Target: volume per atom of 27.8 Å³ (tolerance 0.5 Å³). Candidates: 13 crystals of space group I4/mmm. Method: PET-OMAD-S, UPET, one candidate per run. Each candidate is listed with its known mean atomic mass.

<table>
<tr><th>candidate</th><th>mean atomic mass (u)</th></tr>
<tr><td>Ti6Ta5NbAl12</td><td>67</td></tr>
<tr><td>WGe2</td><td>110</td></tr>
<tr><td>Pb4CCl4</td><td>109</td></tr>
<tr><td>TaNi2</td><td>99</td></tr>
<tr><td>NbGe2</td><td>79</td></tr>
<tr><td>Cd2SnSe3</td><td>97</td></tr>
<tr><td>SnPb4Se5</td><td>134</td></tr>
<tr><td>SnPb2SeS2</td><td>113</td></tr>
<tr><td>KNa2BN2</td><td>21</td></tr>
<tr><td>Pb4Se3S</td><td>137</td></tr>
<tr><td>ZrAg2</td><td>102</td></tr>
<tr><td>Sc2Al5Rh</td><td>41</td></tr>
<tr><td>SnPb4Te5</td><td>159</td></tr>
</table>

In earlier results for crystals of space group I4/mmm, mean atomic mass and volume per atom mostly rise together: a higher mean atomic mass means a larger volume per atom. This informs which candidate is tried.

The search starts with TaNi2, which gives 12.8 Å³.

Too low. Next candidate with a higher mean atomic mass: SnPb4Te5 (159 u), result 33.0 Å³.

Linear estimate from the last two results: mean atomic mass ≈ 144 u. Nearest remaining candidate: Pb4Se3S (137 u), result 27.8 Å³.

The result matches 27.8 Å³, so this crystal is the one sought. The search ends after three runs.